Which of 11 crystals of the Cu3Au type reaches a longitudinal speed of sound of 4.4 km/s, within 0.1 km/s? Each candidate is calculated in turn with PET-MAD-S 1.6 in UPET.

For all candidates, the mean atomic mass is known in advance:

| candidate | mean atomic mass (u) |
|---|---|
| TaRh3 | 122 |
| Au3Pt | 196 |
| Cu3Pd | 74 |
| BaIn3 | 120 |
| Al3In | 49 |
| YAl3 | 42 |
| TiAl3 | 32 |
| Cd3Pd | 111 |
| Cu3Ag | 75 |
| AgPt3 | 173 |
| TaIr3 | 189 |

The choice is guided by earlier results for crystals of the Cu3Au type, in which the longitudinal speed of sound is mostly lower where the mean atomic mass is higher. The search starts with BaIn3, which gives 3.0 km/s. Since the result is too low, Al3In is taken next, with its lower mean atomic mass of 49 u. It gives 4.6 km/s. Since the result is too high, Cu3Pd is taken next, with its higher mean atomic mass of 74 u. It gives 4.6 km/s. Since the result lies above the target, the next candidate should have a higher mean atomic mass. The choice is Cu3Ag (75 u), giving 4.4 km/s. This crystal is therefore the one sought, found after four runs.